**Finding the thickness of a film with (010) faces at which Al4RuMo (Cmmm) reaches a given density of states near the Fermi level**

I looked for the thickness of a film with (010) faces at which the density of states near the Fermi level of Al4RuMo (Cmmm) comes to 0.28 states/eV per atom, within 0.02 states/eV per atom, using PBEsol in Quantum ESPRESSO 7.5. We can only run the calculations at 4.2, 8.5, 12.7 and 16.9 Å.

I started at 4.2 Å, which gives 0.16 states/eV per atom.

With the first run at the limit of the range giving a value that was too low, every remaining setting lies on one side of it. Next in line was 8.5 Å, which gave 0.27 states/eV per atom.

That is close enough to 0.28 states/eV per atom, so no further runs are needed.